### Strain along [100] under uniaxial stress as a means to set the density of Li2ZnCdP2 (P-4m2)

At which strain along [100] under uniaxial stress does the density of Li2ZnCdP2 (P-4m2) come to 4.02 g/cm³, within 0.01 g/cm³? This is answered with PBE in GPAW. Runs are available only at -2, -1, 0, +1 and +2 %.

At +2 %, the first run gives 3.97 g/cm³.
The next run uses 0 % and gives 4.02 g/cm³. This choice follows from the last result, which was too low, and from the fact that stretching a crystal usually lowers its density.
This is within the tolerance. The search ends here.